### Biaxial strain in its plane needed for GeSb2Te3Se (single layer) to reach a target minimum direct gap

The task was to find the biaxial strain in its plane at which the minimum direct gap of GeSb2Te3Se (single layer) reached 0.68 eV, within 0.01 eV. This was determined with r2SCAN calculations in VASP. The geometries used were taken from prior relaxations with PBEsol. Runs were possible only at -2.4, -1.2, 0, +1.2 and +2.4 %.

At +2.4 %, the initial run yielded 0.46 eV. Since the first run was already at the limit of the range and gave too low a value, the remaining settings all lay in one direction. 0 % was selected next. Result: 0.62 eV. The last two runs, joined by a straight line, indicated about −0.9 %. At −1.2 %, the closest available, the result was 0.68 eV. That value lay within the tolerance, and the search was closed.